Pressure needed for a chosen band gap in GaIn3Se2S2 (P3m1)

Which pressure brings the band gap of GaIn3Se2S2 (P3m1) to 0.68 eV? We accept results within 0.01 eV. Each run is done with VASP at the PBE+D3(BJ) level. The list of possible settings is fixed: 0, 1.5, 3 and 6 GPa. Runs at other settings are not possible.

The search begins at 0 GPa, with a result of 0.58 eV. The opening run used one end of the settings. Its value is below what we want. Only the settings on one side can help now. With 3 GPa, the result is 0.68 eV. That is within the tolerance of the target. The search ends here.